**Tuning the volume per atom of Ta2V3CN4 (P3m1) by biaxial strain in the (10-10) plane**

Calculations with PET-OMat-S in UPET 0.3.1 are used to find the biaxial strain in the (10-10) plane that gives Ta2V3CN4 (P3m1) a volume per atom of 9.91 Å³, with a tolerance of 0.04 Å³. Runs are available at -2.4, -1.2, 0, +1.2 and +2.4 % and at no intermediate or further settings.

The run at +2.4 % is the first and gives 10.07 Å³.

The result so far is too high. Since stretching a crystal usually gives it more volume, the next run used +1.2 %, which gave 9.89 Å³. Since this is close enough to 9.91 Å³, the search is complete.